Calculations with PBEsol in VASP 6.6.1 are used to find the share of Zn replaced by Be at which the Young's modulus of ZnTe (zinc blende) equals 98.4 GPa to within 2.0 GPa. Within this work, runs are possible at 0, 25, 50, 75 and 100 % and at no other settings.

Starting at 25 %, the calculation gives 70.0 GPa. The value is too low. Which way to move is not yet known from one run, so 0 % is tried next and gives 63.3 GPa. With the last step in the wrong direction, 75 % on the other side comes next, giving 87.4 GPa. The direction was right but the step too small, so the run continues further at 100 %, which yields 99.7 GPa. The tolerance is satisfied at this point, which concludes the search.